We determine the pressure for which the volume per atom of AlGa2BAs4 (Pm) equals 19.556 Å³ within 0.070 Å³, and we do so by running GFN1-xTB calculations in tblite 0.8.0. Our runs are limited to the settings 0, 1.5, 3 and 6 GPa.

We begin with a run at 0 GPa, which gives 20.321 Å³.

So far the result is too high. We know that pressure lowers the volume per atom. This points to 1.5 GPa, which yields 19.927 Å³.

The last two runs suggest, by a straight line, that the target lies at about 2.9 GPa. We therefore run at 3 GPa, the closest available choice, and get 19.575 Å³.

The result falls within the tolerance, so no further run is needed.